Searching crystals of three elements for a target band gap

Question: which of 8 crystals of three elements reaches a band gap of 2.71 eV, within 0.10 eV? Candidates are taken one by one and calculated with PBE+D4+U in VASP 6.6.1. All structures used here come from an earlier relaxation with PBEsol.

Below, the candidates are listed with their known mean atomic masses.

| candidate | structure | mean atomic mass (u) |
|---|---|---|
| Zn4SeS3 | P-43m | 55 |
| LaZn3Si2 | P6/mmm | 65 |
| Zn4S3O | P-43m | 47 |
| Mg4ZnO5 | Immm | 24 |
| Mg4Ga2O7 | P6_3/mmc | 27 |
| AlCuO2 | P6_3/mmc | 31 |
| Ga2Cu4O7 | P6_3/mmc | 39 |
| Ga2Cd4O7 | P6_3/mmc | 54 |

The choice is guided by a trend seen earlier for crystals of three elements. Those with a higher mean atomic mass mostly show a smaller band gap. For Ga2Cd4O7, the first candidate, the result is 0.00 eV. That is below the target, so the next candidate has a lower mean atomic mass: Mg4Ga2O7, at 27 u. It gives 2.67 eV. That matches the target 2.71 eV within the tolerance, and the search ends after two runs.